This search looked for a crystal among 12 crystals of space group P3m1 whose density of states near the Fermi level was 0.102 states/eV per atom to within 0.020 states/eV per atom. Each candidate was calculated separately with PBEsol in Quantum ESPRESSO 7.5.

Values of volume per atom for each candidate, taken from earlier calculations, were as follows.

| candidate | volume per atom (Å³) |
|---|---|
| Mn2FeSe2S | 15.7 |
| GaIn2SbN2 | 18.3 |
| Ga2InSbP2 | 24.4 |
| NbMoSiC | 12.9 |
| Ga2BSb3 | 24.8 |
| ZrNbSi | 18.8 |
| Al2Sb2AsP3 | 25.0 |
| AlWAsC | 15.8 |
| Nb2Cu3Ag | 14.5 |
| InBAs2 | 20.2 |
| Al3Cu3Ir2 | 14.1 |
| Ti3TaAl2C2 | 13.7 |

For crystals of space group P3m1, earlier results indicated that density of states near the Fermi level mostly fell as volume per atom rose, with a larger volume per atom giving a lower density of states near the Fermi level. Candidates were chosen accordingly. The search began with AlWAsC, whose density of states near the Fermi level came out as 0.535 states/eV per atom. Since the last result exceeded the target, Ga2BSb3 was tried next, as its volume per atom of 24.8 Å³ was larger. It gave 0.046 states/eV per atom. The last two results, joined by a straight line, suggested a volume per atom of about 23.8 Å³. The next run was therefore for Ga2InSbP2, at 24.4 Å³, and gave 0.155 states/eV per atom. The search ended without a match. Based on the results so far and the rule that guided the search, the wanted crystal was expected to have a volume per atom between 24.4 Å³ and 24.8 Å³, but none of the untried candidates fell in that range. The closest result was that of Ga2InSbP2, at 0.155 states/eV per atom.